It was to be found which of 9 crystals that contain tin reaches a band gap of 2.7 eV, within 0.1 eV. For this, the candidates were calculated one at a time with r2SCAN+rVV10, using VASP. Structural relaxation had been carried out beforehand with PBEsol. For each candidate, the mean atomic mass, which was known beforehand, is given in the following table.

```
candidate   structure  mean atomic mass (u)
HfSiSn2O8        Cmm2                  47.7
Ag3Sn            Pmmn                 110.6
Si2Ge3SnN8         Pm                  36.1
CoNiSn2          Pnnm                  88.8
Sn3N4          P6_3/m                  58.9
HfSnS4           Cmmm                  70.9
SnO2             Pbcn                  50.2
SnSiO4         I4_1md                  35.1
BaCaTiSnO6        I-4                  44.0
```

Among crystals that contain tin, earlier results indicate that the band gap is mostly smaller where the mean atomic mass is higher. This served as a guide in the search. A value of 3.2 eV was obtained for SnSiO4, the first candidate. Too high a result was obtained, and the next candidate, BaCaTiSnO6, was picked for its higher mean atomic mass of 44.0 u. Its result is 3.5 eV. The rule of thumb did not hold for BaCaTiSnO6: its result lies further from the target. So more than the mean atomic mass counts, and further candidates were calculated. To bring the result down, Sn3N4 was taken next, as its mean atomic mass of 58.9 u is higher. It gave 0.5 eV. A straight line through the last two results puts the target at a mean atomic mass of about 48.0 u. Of the candidates left, HfSiSn2O8 comes nearest (47.7 u), and it gave 2.7 eV. The tolerance is met, so this is the crystal that was being looked for.